**On the choice of biaxial strain in the (010) plane for a specified volume per atom in AlGaSbP (Pmm2)**

This section determines, by calculation with r2SCAN in the unnamed plane-wave code, the biaxial strain in the (010) plane that gives AlGaSbP (Pmm2) a volume per atom of 24.11 Å³ to within 0.07 Å³. At settings other than -2, -1, 0, +1 and +2 %, no runs could be done.

Starting at 0 %, one obtains 24.50 Å³. It is known that stretching a crystal usually gives it more volume. With the current value too high, the search therefore moves to -1 %, where the result is 24.15 Å³. The deviation from the target is now within the tolerance, and the search is concluded.